Among 12 crystals that contain manganese, I'm looking for one whose elastic constant C11 comes to 217.36 GPa, within 10.00 GPa. Method: PET-OMat-S in UPET, one candidate per run. From earlier calculations, the volume per atom of each candidate is already known:

```
candidate,volume per atom (Å³)
MnNiPdGe (F-43m),13.7
Mn6ZnGeC2 (P4/mmm),11.1
SrMnFeAsO6 (R3),12.3
SrMn2Si2 (P4mm),22.8
Lu3Mn3Ga2Si (P-6),18.3
Sr2MnCrO6 (P4/mmm),11.6
Mn2Cd4Se3S3 (P3m1),26.6
MnCd3O4 (Pm-3m),13.2
Sr2MnSnO6 (P4/mmm),12.9
Mn2CoSi (F-43m),11.1
Mg4MnN4 (P-43m),12.5
MnNi3Pt2 (P4/mmm),12.9
```

Guide for the choice: in earlier results for crystals that contain manganese, those with a larger volume per atom mostly have a lower elastic constant C11.

Mn6ZnGeC2 goes first and comes out at 301.71 GPa. The result is above the target, so the next candidate should have a larger volume per atom. MnNiPdGe has 13.7 Å³ and comes out at 121.76 GPa. A straight line through the last two results puts the target at a volume per atom of about 12.3 Å³. Among the remaining candidates, SrMnFeAsO6 comes nearest, at 12.3 Å³. It gives 213.37 GPa. That is the one. Finished after three runs.